For Al5As3P2 (R3m), the biaxial strain in the (0001) plane is sought at which the in-plane stress equals -1.0 GPa to within 0.2 GPa. The runs were made in VASP 6.6.1 with r2SCAN. Only the settings -1, -0.5, +0.5 and +1 % are available for the runs.

A first run was made at +0.5 %, giving 0.9 GPa. It is known that more stretching needs more tensile stress. As the current value is too high, -1 % is chosen for the next run, and a value of -2.0 GPa is obtained. According to a straight line through the last two points, the target lies at about -0.48 %. A run at the nearest setting, -0.5 %, yielded -1.0 GPa. The tolerance is met, so the search is ended here.